### Locating the strain along [1-100] under uniaxial stress at which ZrMoN2 (P-6m2) attains a given uniaxial stress

To establish the strain along [1-100] under uniaxial stress that gives ZrMoN2 (P-6m2) a uniaxial stress of 2.13 GPa (tolerance 0.30 GPa), a series of PET-OMAD-S calculations was performed with UPET. Runs are available at -1, -0.5, +0.5 and +1 % and at no other settings.

At -0.5 %, the initial run gave a value of -1.51 GPa. The value obtained so far was too low. Since more stretching needs more tensile stress, the next run used +0.5 %, which gave 1.35 GPa.

A straight line through the last two points reaches the target at about +0.77 %. The nearest available setting is +1 %, which gave 2.74 GPa. Although the target of 2.13 GPa is bracketed by the results for +0.5 % and +1 %, two neighbouring settings, neither lies within the tolerance, so the search stops without a match. The closest result is 2.74 GPa, obtained with +1 %. Interpolating linearly, the target would be reached at roughly +0.78 %.